Target: an elastic constant C11 of 77 GPa, within 10 GPa. Candidates: 13 crystals of space group Pa-3. Method: PET-OMAD-S in UPET, one candidate per run. The table lists the mean nearest-neighbour distance of each candidate, taken from earlier calculations.

<table>
<tr><th>candidate</th><th>mean nearest-neighbour distance (Å)</th></tr>
<tr><td>FeTe2</td><td>2.5595</td></tr>
<tr><td>NiP2</td><td>2.2113</td></tr>
<tr><td>CuS2</td><td>2.1598</td></tr>
<tr><td>AuSb2</td><td>2.7662</td></tr>
<tr><td>FeSe2</td><td>2.3560</td></tr>
<tr><td>FeS2</td><td>2.2035</td></tr>
<tr><td>GeO2</td><td>1.9247</td></tr>
<tr><td>MgTe2</td><td>2.8257</td></tr>
<tr><td>PdAs2</td><td>2.4575</td></tr>
<tr><td>NiSe2</td><td>2.4142</td></tr>
<tr><td>SiSb2</td><td>2.7487</td></tr>
<tr><td>CoSe2</td><td>2.3673</td></tr>
<tr><td>PtAs2</td><td>2.4509</td></tr>
</table>

This trend holds for crystals of space group Pa-3 in earlier results: a larger mean nearest-neighbour distance mostly means a lower elastic constant C11. It guides the next choice. First, NiP2: the elastic constant C11 is 316 GPa. This is too high, so a crystal with a larger mean nearest-neighbour distance is next: SiSb2, with 2.7487 Å. It gives 82 GPa. The result for SiSb2 is 82 GPa, within the tolerance. The search needed two runs.